We want to find the biaxial strain in the (010) plane at which the mean nearest-neighbour distance of CaCdPtSn (Amm2) reaches 2.828 Å, within 0.003 Å. To answer this, we run PBEsol calculations in VASP. We are restricted here to a fixed set of settings, namely -3, -1.5, 0, +1.5 and +3 %.

The first run, at 0 %, gives 2.796 Å. The result is too low. Physics helps with the next choice here: stretching a crystal usually moves its atoms apart. Following this, we move to +3 %, which gives 2.827 Å. This value is close enough to the target, so the search is finished.